The question is which of 11 films that contain iodine has an ionisation energy of 5.86 eV, to within 0.07 eV. The ionisation energy is calculated for one candidate at a time with GPAW 26.7.0 at the r2SCAN level. The calculations start from structures that had been relaxed with PBEsol.

The band gap of every candidate is already known from previous calculations. The values are as follows.

<table>
<tr><th>candidate</th><th>crystal structure</th><th>film</th><th>band gap (eV)</th></tr>
<tr><td>NaI(110)</td><td>rock salt</td><td>11.3 Å</td><td>3.928</td></tr>
<tr><td>InI(010)</td><td>–</td><td>12 Å, In at the surface</td><td>1.543</td></tr>
<tr><td>NaInI2(010)</td><td>–</td><td>12 Å, Na at the surface</td><td>1.619</td></tr>
<tr><td>InTlI2(010)</td><td>–</td><td>12 Å, Tl at the surface</td><td>1.522</td></tr>
<tr><td>TlI(110)</td><td>–</td><td>15 Å, Tl at the surface</td><td>1.838</td></tr>
<tr><td>In2Tl3I5(110)</td><td>–</td><td>15 Å, In at the surface</td><td>1.207</td></tr>
<tr><td>BaI2(001)</td><td>Pnma</td><td>21.1 Å</td><td>3.740</td></tr>
<tr><td>KInI2(010)</td><td>–</td><td>12 Å, K at the surface</td><td>1.575</td></tr>
<tr><td>Sr2MgH5I(10-10)</td><td>–</td><td>9 Å, I at the surface</td><td>2.595</td></tr>
<tr><td>CsI(001)</td><td>rock salt</td><td>7.6 Å</td><td>4.713</td></tr>
<tr><td>Sn2IF3(110)</td><td>Cmcm</td><td>8.1 Å</td><td>3.136</td></tr>
</table>

Among films that contain iodine, a larger band gap has generally gone together with a higher ionisation energy in earlier results. The search makes use of this.

1. We begin with InI(010), which gives 4.64 eV.
2. The value lies below the target, and Sn2IF3(110), whose band gap of 3.136 eV is larger, is tried next. The result is 5.69 eV.
3. The two most recent results, taken as lying on a straight line, indicate a band gap of approximately 3.394 eV. BaI2(001), with 3.740 eV, is closest to this and yields 5.82 eV.

This is the crystal that was looked for, and no further candidates need be examined.